From 12 crystals that contain hafnium, a crystal with a band gap of 1.67 eV, within 0.20 eV, is to be found. Candidates are calculated singly with PBEsol in GPAW. The table below lists the formation energy of every candidate, as obtained in earlier calculations.

```
candidate,formation energy (eV/atom)
KLaHf2O6 (I-42m),-3.29
ZrHfNb2Si8 (Imm2),-0.59
Ba3HfTi2O9 (Amm2),-3.25
HfTiW2O8 (Pm),-2.53
ZrHfB2 (Pmc2_1),-0.76
HfSi2CO8 (P3),-2.31
HfPbO3 (cubic perovskite),-2.52
Hf2GeSnO8 (P2/m),-2.59
HfTiS4 (Pc),-1.35
HfTiS4 (I4_1/amd),-1.23
HfSiSn2O8 (Pmmm),-2.29
HfTiC2 (P3m1),-0.58
```

Earlier results for crystals that contain hafnium show that those with a higher formation energy mostly have a smaller band gap. This is used to guide the choice of candidates.

1. HfPbO3 is calculated first, giving 2.35 eV.
2. This is too high, so a crystal with a higher formation energy is taken next: HfSiSn2O8, with -2.29 eV/atom. It gives 1.62 eV.

The crystal sought is thus identified after two runs.